At which biaxial strain in the (001) plane does the maximum zone-centre phonon frequency without LO shift of TiO2 (P4_2/mnm) equal 764.2 cm⁻¹, within 3.0 cm⁻¹? PET-OMat-S calculations in UPET are used to answer this. Runs are available at -1.5, -0.75, 0, +0.75 and +1.5 % and at no intermediate or further settings.

At -1.5 %, the first calculation gives 795.3 cm⁻¹. With the first run at the edge of the range giving too high a value, the search could only move in one direction. -0.75 % was therefore used next and gave 781.9 cm⁻¹.

A linear estimate from the last two results gives about +0.24 %. The closest setting that can be used is 0 %, and it gives 769.0 cm⁻¹. Since the value moved toward the target but did not reach it, the next run is at +0.75 %, further in the same direction. It gives 755.7 cm⁻¹. Since 0 % and +0.75 % are neighbours and their results bracket 764.2 cm⁻¹ without either falling within the tolerance, no setting satisfies the search. The nearest result, 769.0 cm⁻¹, belongs to 0 %. By linear interpolation the target would be reached at about +0.27 %.